Sought here is the thickness of a film with (010) faces that gives PbO2 (Pbcn) a minimum direct gap of 0.409 eV within 0.020 eV. The values come from PBEsol in the unnamed plane-wave code. Sampling is restricted to 5.9, 8.9, 11.9 and 14.8 Å, with nothing in between.

First run: 11.9 Å, giving 0.332 eV. Since the value is too low and a single run cannot tell the direction, 5.9 Å is tried next, giving 0.565 eV.

Since 5.9 Å and 11.9 Å bracket the target, 8.9 Å is tried next and yields 0.413 eV. This falls within the tolerance, so the search for 0.409 eV ends with three runs.